Which of the 14 crystals of space group Cmmm reaches a formation energy of -0.56 eV/atom, within 0.10 eV/atom, follows from calculations with MACE-MPA-0 in MACE, run for one candidate at a time.

Earlier calculations provide the mean nearest-neighbour distance of every candidate. The table shows these values.

<table>
<tr><th>candidate</th><th>mean nearest-neighbour distance (Å)</th></tr>
<tr><td>TaW5</td><td>2.748</td></tr>
<tr><td>LaNiPd4</td><td>2.695</td></tr>
<tr><td>ZrTiS2O2</td><td>2.200</td></tr>
<tr><td>NaSrTa2O6</td><td>2.158</td></tr>
<tr><td>TaAg</td><td>2.753</td></tr>
<tr><td>MnFeNi6</td><td>2.492</td></tr>
<tr><td>LaTaO4</td><td>2.064</td></tr>
<tr><td>VWSe4</td><td>2.483</td></tr>
<tr><td>Mn3Co2IrGe6</td><td>2.471</td></tr>
<tr><td>CoAg</td><td>2.664</td></tr>
<tr><td>VSnS4</td><td>2.385</td></tr>
<tr><td>ZnFe2B2</td><td>2.007</td></tr>
<tr><td>Ta5MoC6</td><td>2.210</td></tr>
<tr><td>AlW7</td><td>2.712</td></tr>
</table>

Among crystals of space group Cmmm, a larger mean nearest-neighbour distance mostly goes with a higher formation energy, according to earlier results. The search uses this to choose candidates. The search starts with VWSe4, whose formation energy comes out at -0.33 eV/atom. The value is too high, so Mn3Co2IrGe6, with a smaller mean nearest-neighbour distance of 2.471 Å, comes next and gives -0.18 eV/atom. Against the rule of thumb, Mn3Co2IrGe6 lands further from the target. The mean nearest-neighbour distance is not all that counts. Since the value lies above the target, the search picks Ta5MoC6, whose mean nearest-neighbour distance of 2.210 Å is smaller. It gives -0.53 eV/atom. This crystal is the one the search looks for, so the search stops here.